Biaxial strain in the (10-10) plane as a route to a target band gap in SiGe (wurtzite)

At which biaxial strain in the (10-10) plane does the band gap of SiGe (wurtzite) reach 1.599 eV, within 0.020 eV? Calculations with PBE0 in PySCF 2.15.1 answer this. The crystal structures were relaxed beforehand with PBEsol. The available settings are 0, +0.8, +1.6 and +2.4 %, and no others can be run.

At 0 %, the first value is 1.730 eV. The result of the first run, taken at an end of the available settings, is too high. This leaves the settings on one side only. With +1.6 %, the calculation gives 1.462 eV. A linear estimate from the last two runs points to about +0.78 %. The closest setting on offer is +0.8 %. It gives 1.592 eV. This is within the tolerance. The search is complete.

For reference, the runs described so far are listed below in their original order.

| strain (%) | band gap (eV) |
|---|---|
| 0 | 1.730 |
| 1.6 | 1.462 |
| 0.8 | 1.592 |